Which of 16 crystals that contain bismuth has a formation energy of −0.3115 eV/atom, within 0.0200 eV/atom? We calculate the formation energy for one candidate at a time with PBE+D3(BJ) in VASP 6.6.1.

Earlier calculations give the mean nearest-neighbour distance of each candidate:

```
candidate,structure,mean nearest-neighbour distance (Å)
Bi4Te3S3,Cm,2.9260
InBi,P4/nmm,3.1348
Bi4Br3ClO4,I4mm,2.6080
NbBiSe4,Pmn2_1,2.6127
Lu2Bi2AsCl,P3m1,2.9498
Bi3SbTe6,Pm,3.0660
InBi2SbTeSe5,Cm,2.8148
BiSbTe3,P2/m,3.0530
BiSbS3,Pnma,2.6043
InBiSe3,P2_1/m,2.7745
Bi2Sb2TeSe3S2,Pm,2.8169
Bi5AsTe3Se3,P3m1,2.9664
NbBiTe4,P-6m2,2.9697
BiSbS2I2,Pmn2_1,2.7724
SnBi2Sb2Te7,P-3m1,3.0740
Bi3Sb3Te4Se2,P3m1,2.9964
```

For crystals that contain bismuth, earlier results show that a larger mean nearest-neighbour distance mostly goes with a higher formation energy. This guides the choice.

1. The first calculation, for Bi3Sb3Te4Se2, gives a formation energy of −0.1724 eV/atom.
2. Since the value is too high, the next candidate has a smaller mean nearest-neighbour distance. That is Bi4Te3S3, with 2.9260 Å. Its result is −0.3216 eV/atom.

That matches the target of −0.3115 eV/atom. The search ends here.